Target density: a search among crystals of space group Pmm2

Search over 12 crystals of space group Pmm2. Target density: 4.75 g/cm³ within 0.10 g/cm³. Each candidate is a separate rev-vdW-DF2 calculation in VASP. Already available for all candidates: the mean atomic mass.

```
candidate  mean atomic mass (u)
Sr2TaBiO6                 66.12
B3SbN4                    26.28
Ba2TaBiO6                 76.06
Cr2PIBr2                  70.28
Ca2TaBiO6                 56.61
SiSnC2                    42.70
CrCoS2Br2                 55.81
FeNiAsCl                  56.23
NbSn2SbO6                 54.81
NbReW2Se8                106.55
MnSnBr2O2                 60.91
FeAsSO2                   38.96
```

Among crystals of space group Pmm2, a higher mean atomic mass mostly goes with a higher density. This is known from earlier results. The search uses it to pick candidates.

The first candidate is Ca2TaBiO6. Its density comes out as 5.70 g/cm³.

The value is too high, so the search moves to a lower mean atomic mass. SiSnC2 has 42.70 u, and its result is 4.77 g/cm³.

This crystal fits. The search is complete after two runs.